For MoO3 (Cmcm), we seek the biaxial strain in the (100) plane giving a density of 5.108 g/cm³, with a tolerance of 0.010 g/cm³, from LDA calculations carried out in SIESTA. Calculations are available only at -1.6, -0.8, 0, +0.8 and +1.6 %.

Starting at 0 %, we obtain 5.027 g/cm³. The value so far is too low. Since stretching a crystal usually lowers its density, the next run used -0.8 %, which gave 5.103 g/cm³. This value falls within the tolerance, and no further runs are needed.